Search for the share of Zn replaced by Cd that brings the lattice parameter c of MgZn3O4 (Pm) to 11.76 Å, within 0.05 Å, using MACE-MPA-0+D3(BJ) calculations in MACE. The available settings are 0, 16.7, 50, 83.3 and 100 %. No runs are possible between or beyond them.

At 50 % the result is 11.22 Å. Result below target, direction not yet known. A further run at 83.3 % gives 11.53 Å. Still short of the target after the last step, so further in the same direction, to 100 %. Result: 11.73 Å. This is close enough to 11.76 Å, so the search ends here, after three runs.